**Finding the strain along [010] under uniaxial stress that gives TaMoN2 (Imm2) a chosen mean nearest-neighbour distance**

In this example we search for a value of the strain along [010] under uniaxial stress. At that value, the mean nearest-neighbour distance of TaMoN2 (Imm2) should be 2.1905 Å, give or take 0.0020 Å. We use PET-OMAD-S in UPET for every run. Only the following settings can be chosen for a run: -2.4, -1.2, 0, +1.2 and +2.4 %.

Let us start with 0 %. The result is 2.1828 Å. The current value is too low. Here the physics helps, since stretching a crystal usually moves its atoms apart. The next setting is therefore +2.4 %. It gives 2.1972 Å.

A straight line through the two latest points crosses the target at roughly +1.3 %. So we go to +1.2 %, the nearest setting. This gives 2.1898 Å. We have hit the target within the tolerance. The search is over.